### Band gap of WTe2 (single layer) as a function of biaxial strain in its plane

The question addressed here is at which biaxial strain in its plane the band gap of WTe2 (single layer) comes to 1.00 eV, allowing a deviation of 0.01 eV. Calculations with PBE, run in GPAW, are used to answer it. The settings available for runs are -0.8, 0, +0.8 and +1.6 %, and each run uses exactly one of them.

Starting at 0 %, the value obtained is 1.08 eV. This is too high, and a single run does not show which way to move, so a second run is made at +1.6 %, which gives 0.93 eV.

A linear estimate from the last two runs places the target near +0.85 %, so the next run is made at the nearest available setting, +0.8 %. It yields 1.00 eV. This is within the tolerance of the target, so the search ended here after three runs.